# Identification of a crystal of prescribed formation energy among crystals that contain titanium

The question is which of 16 crystals that contain titanium has a formation energy of -2.679 eV/atom, within 0.100 eV/atom. Candidates were calculated one after another with PBE using VASP. The mean nearest-neighbour distance of each candidate, as known from earlier calculations, is listed in the following table.

```
candidate,structure,mean nearest-neighbour distance (Å)
HfTiSn2O8,P3m1,1.88
Hf2TiNbSi4,Pmmm,2.66
Ti3Sb,Pm-3n,2.69
TiCoPt2Si4,Pm,2.40
TiAl2Ni,Heusler,2.64
TiVO4,Cm,1.83
Ti3Al2Mo3C4,P-3m1,2.22
Na2TiPbO4,I-4m2,2.15
Ca2ZrTiO6,Pmm2,2.01
HfTi2WSi4,Pm,2.50
Ti4Ni4PtSi2Ge,Pm,2.43
TiTa4WC6,C2/m,2.21
Zr3Ti5Si8,Pmm2,2.65
HfTiGe2O6,Pmm2,1.96
TiTa2NbRu4,Cmmm,2.70
TiTaAlMo,F-43m,2.78
```

The selection was guided by earlier results for crystals that contain titanium, in which a larger mean nearest-neighbour distance is mostly accompanied by a higher formation energy.

The calculation for Ti4Ni4PtSi2Ge, taken first, gave -0.703 eV/atom. As the value exceeded the target, TiVO4, whose mean nearest-neighbour distance is smaller at 1.83 Å, was calculated next and gave -2.715 eV/atom. The result matches the target of -2.679 eV/atom, and the search among the crystals was ended.